Which biaxial strain in the (001) plane gives SiGe (zinc blende) a minimum direct gap of 1.772 eV? We accept any result within 0.020 eV. To find out, we run PBEsol calculations in VASP. Only the following settings can be chosen for a run: -1.6, -0.8, 0, +0.8 and +1.6 %.

At +1.6 %, the first calculation yields 1.303 eV.

A result that is too low at the outermost setting leaves only one direction open. The subsequent run therefore used 0 %, for which the value was 1.643 eV.

Let us use a straight line through the last two results. It suggests about -0.61 %. The closest setting we can run is -0.8 %. The result there is 1.709 eV.

Draw a straight line through the last two runs. It reaches the target at about -1.56 %. The nearest available setting is -1.6 %, which gives 1.770 eV.

This value lies within the tolerance. The search ends after four runs.